Calculations with PBEsol in VASP determine at which biaxial strain in the (10-10) plane the density of LaRu3Si2 (P6/mmm) comes to 8.267 g/cm³ within 0.010 g/cm³. The available settings are limited to -1, 0, +1 and +2 %.

The search begins at 0 %, which gives 8.445 g/cm³.

The current value is too high. Since stretching a crystal usually lowers its density, the next run uses +1 % and gives 8.357 g/cm³.

A straight line through the last two runs reaches the target at about +2.0 %. The nearest available setting is +2 %, which gives 8.271 g/cm³.

This lies within the tolerance of the target, and the search ends here.